### Si2GeSn3N8 (Pm): finding the right biaxial strain in the (010) plane for a target density

Here's the question. At what biaxial strain in the (010) plane does the density of Si2GeSn3N8 (Pm) reach 5.072 g/cm³, within 0.010 g/cm³? We answer it with PBEsol calculations in VASP. The choices are -1.5, -0.75, 0, +0.75 and +1.5 %. Those are the only settings we can run.

At 0 %, the result is 5.193 g/cm³. That's our starting point. Right now we are too high. Here is the physics: stretching a crystal usually lowers its density. That points to +0.75 %. The result is 5.133 g/cm³. The straight line through the last two results reaches the target near +1.51 %. So next is +1.5 %, the closest we have. That gives 5.072 g/cm³. That is close enough to 5.072 g/cm³. The search is done after three runs.